### A crystal with a chosen minimum direct gap among crystals of three elements

The task is to find which of 12 crystals of three elements has a minimum direct gap of 1.59 eV, to within 0.20 eV. We work through the candidates one by one. The calculations use WC in GPAW 26.7.0. The following table gives the formation energy of every candidate, taken from earlier calculations.

```json
[
  {"candidate": "Ba3SnO4", "structure": "Amm2", "formation energy (eV/atom)": -2.29},
  {"candidate": "BaTiO3", "structure": "Amm2", "formation energy (eV/atom)": -3.19},
  {"candidate": "OsTeSe", "structure": "Pmn2_1", "formation energy (eV/atom)": -0.15},
  {"candidate": "FeTeSe", "structure": "Pmn2_1", "formation energy (eV/atom)": -0.35},
  {"candidate": "Si2GeO6", "structure": "C2", "formation energy (eV/atom)": -2.37},
  {"candidate": "RbBiTe2", "structure": "R-3m", "formation energy (eV/atom)": -0.59},
  {"candidate": "Mg4PI5", "structure": "P-62m", "formation energy (eV/atom)": -0.97},
  {"candidate": "LuScO3", "structure": "P3m1", "formation energy (eV/atom)": -3.52},
  {"candidate": "RbBiS2", "structure": "R-3m", "formation energy (eV/atom)": -0.82},
  {"candidate": "CdHgS2", "structure": "P6_3mc", "formation energy (eV/atom)": -0.42},
  {"candidate": "Al2SbAs", "structure": "P-4m2", "formation energy (eV/atom)": -0.27},
  {"candidate": "BNO4", "structure": "I-4", "formation energy (eV/atom)": -0.82}
]
```

For crystals of three elements, earlier results show that the formation energy and the minimum direct gap mostly move in opposite ways. So a higher formation energy points to a smaller minimum direct gap. I chose candidates with this in mind.

We start with Si2GeO6. The result is 4.70 eV. That value is too high. We move to a higher formation energy and take CdHgS2, whose formation energy is -0.42 eV/atom. The result is 0.16 eV. The last two results give a linear estimate of about -1.03 eV/atom for the formation energy. Among those left, Mg4PI5 is nearest, at -0.97 eV/atom. It gives 1.47 eV. It meets the target within the tolerance. The search needed three runs to find this crystal.